Which of the crystals of space group R32 has the wanted volume per atom

We look for a crystal among 11 crystals of space group R32 with a volume per atom of 13.08 Å³. A deviation of up to 0.30 Å³ is accepted. Each candidate is calculated separately with MACE at the MACE-MPA-0 level.

We list the mean atomic mass of each candidate, which is already known.

```
candidate   mean atomic mass (u)
SrAl2PbO6                  44.48
CaSc2ZrO6                  31.72
Sc2PbB2Se7                 72.63
LaYSc2O6                   41.37
Ta3Nb3Sn2                 132.37
Ta3Nb3Si2                 109.72
LaLuSc2O6                  49.98
LaLuIn2O6                  63.95
Ta3Nb3Ge2                 120.85
LaGa3B4O12                 29.17
GaIn3O6                    51.02
```

In earlier results for crystals of space group R32, candidates whose mean atomic mass is higher mostly have a volume per atom that is larger. We rely on this when choosing.

1. For Sc2PbB2Se7, the first candidate, we get 34.64 Å³.
2. This is too high. So we pick a crystal with a lower mean atomic mass: LaGa3B4O12, at 29.17 u. It gives 10.22 Å³.
3. A straight line through the last two results puts the target at a mean atomic mass of about 34.26 u. Of the remaining candidates, CaSc2ZrO6 comes nearest (31.72 u). It gives 12.56 Å³.
4. The result is below the target. The next candidate should have a higher mean atomic mass. We take LaYSc2O6, whose mean atomic mass is 41.37 u, and get 13.14 Å³.

This crystal matches the target within the tolerance. The search is done.